## Search over biaxial strain in the (100) plane for the minimum optical phonon frequency of WSi2 (I4/mmm)

Goal: find the biaxial strain in the (100) plane at which WSi2 (I4/mmm) has a minimum optical phonon frequency of 263.42 cm⁻¹, within 0.40 cm⁻¹. We use PET-OMat-S calculations in UPET. The data set covers -2.25, -1.5, -0.75 and 0 % and no other settings.

The first run, at 0 %, gives 254.28 cm⁻¹.

At the end setting of the first run, the value was too low. So the search can only move one way. -1.5 % comes next, with a result of 259.88 cm⁻¹.

Drawing a straight line through the last two results puts the target near -2.45 %. The closest setting we can use is -2.25 %. The result is 263.17 cm⁻¹.

The target is met at -2.25 %, with 263.17 cm⁻¹, after three runs.